At which thickness of a film with (11-20) faces does the mean nearest-neighbour distance of MgCdS2 (R-3m) reach 2.49 Å, give or take 0.01 Å? Calculations with PBE in VASP 6.6.1 can answer that. The possible settings are 3.8, 7.6, 11.4 and 15.2 Å. Runs at other values are not an option.

The first run, at 15.2 Å, gives 2.57 Å.

The opening run sat at one end of the range of settings, and its value was too high. With only one direction left to explore, we move to 11.4 Å, which produces 2.54 Å.

That step went the right way but not far enough, so the next run is at 3.8 Å, further on. It gives 2.43 Å.

The results at 3.8 Å and 11.4 Å fall on either side of the target, so we try 7.6 Å, between the two. It gives 2.49 Å.

This meets the target of 2.49 Å within the tolerance, so no further runs are needed. In all, the search took four runs.